### Finding a target defect formation energy among strontium vacancies

We look for a crystal with a defect formation energy of 7.89 eV, allowing 0.40 eV, among 9 strontium vacancies. One candidate at a time is calculated with r2SCAN in VASP. The table below lists the outward shift of the neighbours of each candidate, taken from earlier calculations.

| candidate | crystal structure | defect | mean outward shift of neighbours (Å) |
|---|---|---|---|
| SrInSn | P6_3/mmc | Sr vacancy (next to 6 Sn), cell of 35 atoms | 0.0 |
| SrCa3 | Cu3Au type | Sr vacancy, cell of 31 atoms | 0.0 |
| SrN2 | I4/mmm | Sr vacancy, cell of 23 atoms | 0.0 |
| SrHfB2C2 | P-3m1 | Sr vacancy, cell of 23 atoms | 0.0 |
| Sr2SnS4 | Ama2 | Sr vacancy (8-fold site), cell of 27 atoms | 0.1 |
| Sr2ZrTiO6 | I4/m | Sr vacancy, cell of 29 atoms | 0.1 |
| SrPt2 | cubic Laves | Sr vacancy, cell of 23 atoms | 0.0 |
| Sr3P2O8 | R-3m | Sr vacancy (6-fold site), cell of 51 atoms | 0.1 |
| SrTe | rock salt | Sr vacancy, cell of 31 atoms | 0.0 |

To choose among the candidates, we use what earlier results for strontium vacancies show: a larger outward shift of the neighbours mostly comes with a higher defect formation energy.

The first candidate is the Sr vacancy in SrInSn, with a defect formation energy of 2.70 eV.

The result falls short, and the next choice is the Sr vacancy in Sr2SnS4, whose outward shift of the neighbours of 0.1 Å is larger. It yields 7.91 eV.

This crystal is the one that was looked for, so the search ends here.